Which of 11 crystals that contain cadmium has a transverse speed of sound of 1.96 km/s, within 0.02 km/s? To find out, we calculate the transverse speed of sound with SevenNet-l3i5 in SevenNet 0.13.0, one candidate at a time. We begin with what earlier calculations tell us: the volume per atom of every candidate, shown in the table below.

```
candidate           volume per atom (Å³)
Cd2Hg2SeS3 (Cm)                     27.6
CdSnAs2 (I-42d)                     29.5
MgZn2CdO4 (Amm2)                    14.1
Cd4PbSe5 (C2/m)                     24.9
ZnCdTeSe (Pmm2)                     29.6
ScCdGe (P6_3mc)                     20.5
CdCu2SnO4 (P-3m1)                   15.2
CdTe (zinc blende)                  36.4
Sc2CdTe4 (I-4)                      37.7
ZnCd4HgTe3Se3 (Cm)                  32.1
ZnCdHgSe3 (Imm2)                    28.0
```

To choose among the candidates, we relied on a trend seen in earlier results for crystals that contain cadmium: a larger volume per atom mostly goes with a lower transverse speed of sound.

The calculation for MgZn2CdO4, the first candidate, gives 2.37 km/s. That lies above the target, so we move to Cd4PbSe5, which has a larger volume per atom of 24.9 Å³. The calculation gives 1.87 km/s. A linear estimate from the last two results points to a volume per atom of roughly 23.0 Å³. Among the crystals not yet calculated, ScCdGe is nearest at 20.5 Å³, and we obtain 1.75 km/s. The result for ScCdGe moved away from the target, against the rule of thumb. So the volume per atom is not all that counts, and we continue the search. Since we are below the target, we look for a smaller volume per atom. For CdCu2SnO4 it is 15.2 Å³, and the result is 1.95 km/s. So this is the crystal that was sought, and the search ends at this point.